Adjustment of the uniaxial stress of TiN (rock salt) through the strain along [001] under uniaxial stress

The strain along [001] under uniaxial stress at which the uniaxial stress of TiN (rock salt) reaches -5.7 GPa, within 1.0 GPa, is determined from calculations with PBE in Quantum ESPRESSO 7.5. Only the settings -2, -1, +1 and +2 % could be sampled in the runs.

The search is started at +1 %, which yields 5.1 GPa. Because more stretching needs more tensile stress, and the current value is too high, the search was moved to -2 %. There, -11.5 GPa was obtained.

The last two runs define a straight line that meets the target near -1.0 %. The closest setting that can be used is -1 %, which gives -5.5 GPa. Since the deviation from -5.7 GPa is within the tolerance, this setting was accepted and the search was terminated after three runs.